Using SevenNet-0 in SevenNet 0.13.0, the Young's modulus is calculated for candidates from a set of 9 crystals of space group R3m, one after another, until one reaches 68.4 GPa within 3.0 GPa.

The table below lists the mean nearest-neighbour distance of each candidate, taken from earlier calculations.

```
candidate	mean nearest-neighbour distance (Å)
Al5SbAs2P2	2.434
Zn3AlGaO6	1.962
Si4Ge2SnC3	2.082
GaIn6Sb7	2.834
AlGaIn3P5	2.460
AlGaSbAs	2.529
SrCaNF	2.528
Zn4CdO5	2.014
TiNb3CN3	2.181
```

For crystals of space group R3m, earlier results show a general trend: where the mean nearest-neighbour distance is larger, the Young's modulus is mostly lower. This trend guides the choice. The calculation for Zn3AlGaO6, the first candidate, gives 122.1 GPa. The value exceeds the target. The next choice is TiNb3CN3, which has a larger mean nearest-neighbour distance of 2.181 Å, and the calculation gives 237.2 GPa. The result for TiNb3CN3 moved away from the target, against the rule of thumb, so the mean nearest-neighbour distance is not the only factor that matters. The search continues. Because the last result is too high, the search moves to a crystal with a larger mean nearest-neighbour distance, namely GaIn6Sb7 (2.834 Å). The result is 34.0 GPa. This is too low, so the next candidate should have a smaller mean nearest-neighbour distance: SrCaNF, with 2.528 Å. It gives 67.0 GPa. That result is within the tolerance, so this is the crystal that was sought.